This search looks for the biaxial strain in the (001) plane giving VWSi2Ge2 (P4/mmm) a strain normal to the plane of 1.084 %, with a tolerance of 0.090 %. Each run is an optB86b-vdW calculation in VASP. Runs can only be done at -2, -1, +1 and +2 %. Nothing in between is available.

First run at +2 %: -0.839 %.

Because a crystal that is stretched in a plane usually gets thinner across it, and the current value is too low, -1 % is the setting to try next. It gives 0.486 %.

A straight line through the last two runs reaches the target at about -2.4 %. The nearest setting available is -2 %, which gives 1.035 %.

That is within the tolerance of the target, so the search stops here after three runs.